At which biaxial strain in the (001) plane does the volume per atom of Al2Pt (I4/mmm) reach 14.82 Å³, within 0.03 Å³? We answer this with PW91 calculations in SIESTA. Only the settings -3, -2, -1 and 0 % are available, so the search is limited to these values.

The search opens with a run at −2 %, which gives 15.04 Å³.

So far the result is too high. We know that stretching a crystal usually gives it more volume, so the next run uses −3 %. It gives 14.83 Å³.

That result is close enough to the target of 14.82 Å³, and we stop after two runs.